Matching the maximum zone-centre vibration frequency of GaBN2 (R3m) to a target value through the share of Ga replaced by Al

Calculations with PBEsol in VASP 6.6.1 are used to find the share of Ga replaced by Al at which GaBN2 (R3m) has a maximum zone-centre vibration frequency of 1031 cm⁻¹, to within 3 cm⁻¹. Calculations are available for 0, 33.3, 66.7 and 100 % only.

The search is started at 33.3 %, which gives 1054 cm⁻¹. Too high a value is obtained, so a second run is made at 0 % to establish the direction. The result is 1067 cm⁻¹. From the last two runs, a straight line suggests about 92 %. The closest setting available is 100 %, which yields 1022 cm⁻¹. Linear estimation from the last two results gives about 80 %. At 66.7 %, the nearest setting available, 1038 cm⁻¹ is obtained. The target of 1031 cm⁻¹ falls between the results for 66.7 % and 100 %, which are adjacent settings, yet neither result is within the tolerance. 66.7 % comes closest, at 1038 cm⁻¹. A straight line between the two results gives about 81 %.

The runs are summarised in the following table, in the order in which they were carried out.

| share replaced (%) | max. vibration at Γ (cm⁻¹) |
|---|---|
| 33.3 | 1054 |
| 0 | 1067 |
| 100 | 1022 |
| 66.7 | 1038 |